Using PBE in the unnamed plane-wave code, we look for the biaxial strain in the (010) plane that brings the mean nearest-neighbour distance of Ti4Mo4C5 (Cm) to 2.0996 Å, within 0.0007 Å. What we have to work with is a fixed set of settings, namely -1, 0, +1 and +2 %.

The first run is at 0 %, and it comes out at 2.0949 Å.

The value so far is too low, and since stretching a crystal usually moves its atoms apart, the next setting to try is +1 %, which gives 2.0995 Å. That result is within the tolerance, and the search ends.